**The volume per atom of crystals of space group Pmmm: looking for a match**

Here, 12 crystals of space group Pmmm are candidates for a volume per atom of 13.5 Å³, with a tolerance of 0.3 Å³. Their volumes per atom are calculated singly with PET-OMat-S, run in UPET, until one fits.

For each candidate, the mean atomic mass is available in advance, as shown here.

\begin{tabular}{lr}
\hline
candidate & mean atomic mass (u) \\
\hline
NbCr5C6 & 35.4 \\
HfTi2V2Si3 & 57.5 \\
Zr3NbSi4 & 59.9 \\
IrRuWMo & 143.3 \\
AlAgPtRh & 108.2 \\
Co2NiPd & 70.7 \\
CsGeI2Cl & 99.0 \\
TaCoRhRu & 111.0 \\
MnFeNi5Pt & 74.9 \\
V2GeSn & 73.3 \\
TiTaO4 & 48.8 \\
Ge3SnO8 & 38.7 \\
\hline
\end{tabular}

Among crystals of space group Pmmm, previous calculations indicate that a higher mean atomic mass usually goes with a larger volume per atom. This trend informs which candidate to examine next.

The first calculation, for CsGeI2Cl, yields 39.3 Å³. Since the value is too high, the next candidate should have a lower mean atomic mass. NbCr5C6, with 35.4 u, gives 9.1 Å³. Linear estimation gives a mean atomic mass of about 44.7 u for the target. Among the candidates left, TiTaO4 lies nearest at 48.8 u, and its result is 11.5 Å³. The target should lie near a mean atomic mass of 60.0 u, by a straight line through the last two results. Zr3NbSi4 has 59.9 u, the nearest value left. The calculation gives 17.6 Å³. A linear estimate from the last two results gives a mean atomic mass of about 52.4 u. HfTi2V2Si3 is nearest among those left. Its mean atomic mass is 57.5 u, and it gives 14.9 Å³. After five runs, the search closes without a match. Taken together with the rule that guided it, the results point to a crystal whose mean atomic mass lies between 48.8 u and 57.5 u, yet none of the remaining candidates falls in that range. The nearest result was that of HfTi2V2Si3, at 14.9 Å³.